Matching a wanted maximum zone-centre phonon frequency without LO shift among crystals with the spinel structure

Which of 11 crystals with the spinel structure has a maximum zone-centre phonon frequency without LO shift of 776.48 cm⁻¹, within 20.00 cm⁻¹? To answer this, the candidates are calculated one at a time with MACE-MPA-0 in MACE. The table below lists the bulk modulus of each candidate. These values come from earlier calculations.

```
candidate  bulk modulus (GPa)
Mg2SiO4                   161
Mg2ZrO4                   131
Sc2CdO4                   132
CaLu2S4                    60
Hf2SiN4                   259
MnGa2O4                   161
Co2CuTe4                   71
La2CdS4                    52
Lu2ZnS4                    69
LiTi2Te4                   42
FeNi2Te4                   55
```

Earlier results for crystals with the spinel structure show that those with a higher bulk modulus mostly have a higher maximum zone-centre phonon frequency without LO shift. This guides the choice. The first calculation is for Mg2ZrO4. Its maximum zone-centre phonon frequency without LO shift is 688.95 cm⁻¹. The result is too low. The next candidate is Mg2SiO4, with a higher bulk modulus of 161 GPa. It gives 769.98 cm⁻¹. This crystal is the one sought. The search took two runs.